For ZrHfO4 (P-4m2), which biaxial strain in the (001) plane gives a volume per atom of 11.6 Å³? A result within 0.1 Å³ counts. We find out with r2SCAN in VASP 6.6.1. Only a fixed set of settings can be run: -1.2, 0, +1.2 and +2.4 %.

The first run, at +1.2 %, gives 11.3 Å³.

The last value was too low. Since stretching a crystal usually gives it more volume, the right move is toward +2.4 %. The result there is 11.6 Å³. Good, that is within the tolerance. No more runs are needed.